# Search over uniaxial strain along x for a chosen volume per atom in ScAs (rock salt)

The question is which uniaxial strain along x gives ScAs (rock salt) a volume per atom of 19.82 Å³, within 0.04 Å³. It is answered by calculations with PBEsol, carried out in the unnamed plane-wave code. Calculations are available only at the following settings: -3.94, -3.15, -0.57 and 0 %.

The first run, at -3.15 %, gives 19.17 Å³. Because stretching a crystal usually gives it more volume, a value that is too low points the search towards 0 %, where the result is 19.80 Å³. This is within the tolerance, and the search ends after two runs.